Which of 12 films that contain caesium has an ionisation energy of 7.2 eV, within 0.2 eV? Calculations with HSE06@PBE in GPAW 26.7.0 are run for one candidate at a time. The crystal structures were relaxed beforehand with PBE.

For each candidate, earlier calculations provide the band gap. They are summarised below.

```
candidate         crystal structure                    film  band gap (eV)
Cs2BrCl(10-10)                 R-3m                   7.4 Å            4.7
Cs6IClO2(11-20)               P-6m2                   8.1 Å            2.8
CsBSe3(001)                  P2_1/c                  12.2 Å            2.5
CsRbAu2Se2(010)                Amm2                  14.3 Å            2.5
CsKSnCl6(110)                 F-43m                  11.2 Å            4.0
Cs2C2SN2O(100)                    –   8 Å, O at the surface            5.2
CsBiF6(11-20)                   R-3                   8.2 Å            5.2
CsRbGeF6(110)                 F-43m                   9.5 Å            8.1
CsKF2(110)                   P4/mmm                   8.8 Å            6.2
Cs2PtBr4Cl2(110)                  –  8 Å, Cl at the surface            2.9
Cs2SnCl6(100)                 Fm-3m                   3.8 Å            4.3
CsGaS2(001)                    C2/c                  13.8 Å            3.7
```

Earlier work on films that contain caesium links the band gap to the ionisation energy. Where the band gap is larger, the ionisation energy is mostly higher as well. This guides the selection. CsKSnCl6(110) is calculated first. The result is 8.3 eV. This result is too high. A crystal with a smaller band gap is taken next. This is Cs2PtBr4Cl2(110), with a band gap of 2.9 eV, and it gives 7.3 eV. This crystal meets the target of 7.2 eV within the tolerance. Two runs were needed in total.